Going through crystals of space group P-1 to match a density

The goal is to find, among 10 crystals of space group P-1, one with a density of 2.1 g/cm³ to within 0.2 g/cm³. We compute the density candidate by candidate, using PET-OMat-S+D3(BJ) in UPET. What we have to start with is the mean atomic mass of each one:

```
candidate      mean atomic mass (u)
NiH12C12N2Cl4                 12.41
Zr2HfTiO8                     44.73
H4C8N                          8.78
PdH12C12N2Cl4                 13.95
NbSeSBr2                      72.75
Zn2CuAs2O8                    36.32
Hf2SiSnO8                     52.65
AlInAg2Cl8                    53.43
HgH4C3I2N                     46.22
MgZnBr3Cl                     60.81
```

Earlier results for crystals of space group P-1 show that those with a higher mean atomic mass mostly have a higher density, so we use that to choose.

1. Our first calculation is for HgH4C3I2N, which comes to 4.4 g/cm³.
2. The value is too high. A crystal with a lower mean atomic mass is taken next, PdH12C12N2Cl4 (13.95 u), and gives 2.0 g/cm³.

Here we have it: this crystal is the one we wanted.